# Search for a target formation energy among crystals of space group I-4m2

Aim: find which of 12 crystals of space group I-4m2 reaches a formation energy of -3.12 eV/atom, give or take 0.10 eV/atom. Method MACE-MPA-0, program MACE 0.3.16, one crystal at a time.

The volume per atom of every candidate is known from earlier calculations. I list them here.

| candidate | volume per atom (Å³) |
|---|---|
| AlIn2Sb2As | 31.834 |
| Mg3Te2Se | 31.676 |
| Zn3SeS2 | 21.333 |
| Hf2TiNbO8 | 10.511 |
| HfCdAs2O8 | 12.698 |
| AlIn2Sb2P | 30.574 |
| ScTaO4 | 13.514 |
| Zr2SiSnO8 | 12.630 |
| SmGa3Au | 19.846 |
| Ga3As2P | 22.679 |
| GaPb | 26.678 |
| LaFePtSi2 | 17.368 |

Earlier results for crystals of space group I-4m2 show that those with a larger volume per atom mostly have a higher formation energy. I use this to choose the next candidate. First candidate: AlIn2Sb2P. Its formation energy comes out as -0.15 eV/atom. The result is too high. Next is Zr2SiSnO8, with a volume per atom of 12.630 Å³, which is smaller. It gives -2.82 eV/atom. Taking the last two results as a straight line, the target lies at a volume per atom near 10.614 Å³, so I calculate Hf2TiNbO8 (10.511 Å³) next: -3.18 eV/atom. The search ends with Hf2TiNbO8 at -3.18 eV/atom, in three runs.